One candidate at a time, PBE calculations in CP2K are used to find which of 10 crystals with the cubic Laves structure reaches a shear modulus of 20 GPa, to within 2 GPa.

The table below lists the mean nearest-neighbour distance for each candidate, as obtained in earlier calculations.

```json
[
  {"candidate": "ScAl2", "mean nearest-neighbour distance (Å)": 2.8305},
  {"candidate": "YAl2", "mean nearest-neighbour distance (Å)": 2.9424},
  {"candidate": "TaV2", "mean nearest-neighbour distance (Å)": 2.6649},
  {"candidate": "BaAl2", "mean nearest-neighbour distance (Å)": 3.1974},
  {"candidate": "HfAl2", "mean nearest-neighbour distance (Å)": 2.7889},
  {"candidate": "V2W", "mean nearest-neighbour distance (Å)": 2.6125},
  {"candidate": "CaPt2", "mean nearest-neighbour distance (Å)": 2.8830},
  {"candidate": "CaPd2", "mean nearest-neighbour distance (Å)": 2.9055},
  {"candidate": "LuAl2", "mean nearest-neighbour distance (Å)": 2.8925},
  {"candidate": "Au2Pb", "mean nearest-neighbour distance (Å)": 3.0354}
]
```

In earlier results for crystals with the cubic Laves structure, the shear modulus is mostly lower where the mean nearest-neighbour distance is larger. This was taken as a guide for the search among crystals with the cubic Laves structure.

1. The search begins with CaPd2, which gives 37 GPa.
2. This is too high, so a crystal with a larger mean nearest-neighbour distance is taken next: Au2Pb, with 3.0354 Å. It gives 20 GPa.

This result meets the target of 20 GPa, so the crystal sought has been found, after two runs.